For WP2 (C2/m), the aim is to find the strain along [010] under uniaxial stress at which the transverse strain becomes 0.295 %, within 0.060 %. This was done with PBEsol, using VASP. I should say that runs are possible at -3, -1.5, +1.5 and +3 % and at nothing in between.

The first setting tried was -3 %, and it gave 0.587 %.
Up to now the value is too high. It is known that a crystal that is stretched in one direction usually shrinks across it. Following that, the search moves on to +1.5 %, where the result is -0.255 %.
A linear estimate from the last two runs gives about -1.4 %. The next run was therefore at -1.5 %, the nearest available setting, with a result of 0.288 %.
This result is close enough to 0.295 %, so no further runs are needed. The search took three runs in total.